Among 11 crystals that contain cadmium, which one has a formation energy of -1.0825 eV/atom, within 0.0500 eV/atom? I find out with PBE calculations in VASP, one crystal at a time.

Earlier calculations give the mean nearest-neighbour distance for each candidate, as listed here.

| candidate | structure | mean nearest-neighbour distance (Å) |
|---|---|---|
| CdZnS2 | R-3m | 2.616 |
| Cd5Hg3SeS7 | R3m | 2.585 |
| CaCd | CsCl type | 3.336 |
| Mn2ZnCd | P4/mmm | 2.704 |
| Mg6CdSn | P4/mmm | 3.143 |
| MgCd2Br6 | P-3m1 | 2.499 |
| Al4CdSnO8 | F-43m | 2.006 |
| Be2Cd2HgSe5 | P3m1 | 2.447 |
| Mn2CdTe3 | P-3m1 | 2.922 |
| Cd2SnO4 | spinel | 2.103 |
| Mg2CdHg3O6 | P3m1 | 2.299 |

For crystals that contain cadmium, a larger mean nearest-neighbour distance has mostly gone with a higher formation energy in earlier results, and this guides my choice.

I start with Al4CdSnO8. The calculation gives -2.3314 eV/atom. I need a higher value, so I go to a crystal with a larger mean nearest-neighbour distance. For CdZnS2, with 2.616 Å, I get -0.4773 eV/atom. A straight line through the last two results puts the target at a mean nearest-neighbour distance of about 2.417 Å. Of the candidates left, Be2Cd2HgSe5 comes nearest (2.447 Å), and it gives -0.4710 eV/atom. Against the rule of thumb, Be2Cd2HgSe5 takes me further from the target. The mean nearest-neighbour distance alone does not decide the result, and I go on. Since the value is too high, I move to Cd2SnO4, whose mean nearest-neighbour distance is smaller at 2.103 Å. The result is -1.2241 eV/atom. I draw a straight line through the last two points and read off a mean nearest-neighbour distance of about 2.168 Å. Among those left, Mg2CdHg3O6 (2.299 Å) is nearest, and I get -1.0749 eV/atom. That fits -1.0825 eV/atom within the tolerance, and the search ends after five runs.